Among 9 crystals of space group I4/mmm, one with a mean nearest-neighbour distance of 2.6676 Å within 0.0300 Å is sought. optB86b-vdW calculations in VASP treat one candidate at a time.

Known values of mean atomic mass for all candidates:

```
candidate   mean atomic mass (u)
ScAu2                      146.3
Hf2Ag                      155.0
TaPt2                      190.4
Ge                          72.6
ScAg2                       86.9
ZrTi2N3                     38.2
Pt3Mo                      170.3
Ti2VCN2                     31.1
Hf2Ti3C2N3                  56.7
```

Within crystals of space group I4/mmm, earlier data link a higher mean atomic mass with a larger mean nearest-neighbour distance in most cases. This guides the choice, and the rule is not applied beyond crystals of space group I4/mmm.

1. First candidate: Hf2Ag, giving 2.9881 Å.
2. The next candidate, ScAg2, has a lower mean atomic mass of 86.9 u and gives 2.8963 Å.
3. The result exceeds the target. Next is Hf2Ti3C2N3, whose mean atomic mass is lower at 56.7 u, and it gives 2.1235 Å.
4. A linear estimate through the last two points gives a mean atomic mass of about 78.0 u, so Ge, at 72.6 u, is next. It yields 2.4870 Å.

No untried candidate has a mean atomic mass between 72.6 u and 86.9 u, the interval indicated by the search rule and the results obtained. The search stopped after four runs. Closest value: 2.4870 Å, for Ge.